At which pressure does the lattice parameter a of KCl (rock salt) reach 5.934 Å, within 0.020 Å? We answer this with PBEsol calculations in Quantum ESPRESSO. Runs can be performed at 0, 2, 4 and 8 GPa, but not at any intermediate setting.

Our first run is at 0 GPa and gives 6.223 Å. So far the value is too high. We know that pressure usually shortens the lattice parameters, so the search continues with 2 GPa and obtains 6.050 Å.

A linear estimate from the last two results points to about 3.3 GPa, so we run at 4 GPa and obtain 5.929 Å. This lies within the tolerance, which completes the search.